For PbZrO3 (Amm2), the biaxial strain in the (010) plane giving a mean nearest-neighbour distance of 2.0947 Å, to within 0.0005 Å, was sought through a series of calculations with PBEsol in VASP. Only the settings -1, -0.5, 0, +0.5 and +1 % were open to calculation.

The search began at -1 %, where the calculation gave 2.0918 Å. It was known that stretching a crystal usually moves its atoms apart. As the value was too low, -0.5 % was chosen next, and it gave 2.0945 Å. This was within the tolerance, and the search ended.